One candidate at a time, PBEsol runs in the unnamed plane-wave code look for a crystal among 13 crystals that contain oxygen with a band gap of 3.340 eV, within 0.100 eV.

The table lists the formation energy of each candidate, as known from earlier calculations.

| candidate | formation energy (eV/atom) |
|---|---|
| Cd5NiO6 (P31m) | −0.901 |
| CdBiO3 (R3) | −1.062 |
| Ca2Ti2S5O (Fmm2) | −1.816 |
| Zr3O (P6_322) | −1.474 |
| Cu2O (Pn-3m) | −0.381 |
| Ta2O5 (Cmmm) | −2.877 |
| CaTiO3 (I4/mcm) | −3.236 |
| LaSiO (R-3m) | −2.155 |
| LaCoO3 (R-3c) | −2.320 |
| ThZrTiO6 (Cm) | −3.488 |
| NaLiCO3 (P6_3/mmc) | −1.716 |
| IrO2 (rutile) | −0.884 |
| La2ScInO6 (C2/m) | −3.067 |

The choice is guided by earlier results for crystals that contain oxygen: a higher formation energy has mostly come with a smaller band gap.

Zr3O comes first. Its band gap is 0.000 eV.

To go up, the next choice is ThZrTiO6, whose formation energy of −3.488 eV/atom is lower. It gives 3.280 eV.

This crystal is the one the search was looking for.